The task: find the pressure that gives TaVN2 (P-6m2) a density of 11.146 g/cm³, within 0.020 g/cm³. We use r2SCAN in VASP. The available runs use 0, 3, 6 and 12 GPa, and nothing lies in between.

At 0 GPa, the first calculation yields 11.049 g/cm³.
The current result is too low. Since pressure raises the density, the next run moves to 6 GPa, which gives 11.237 g/cm³.
A linear estimate from the last two runs puts the target near 3.1 GPa. We run the nearest available setting, 3 GPa, and obtain 11.144 g/cm³.
The result falls within the tolerance, which completes the search.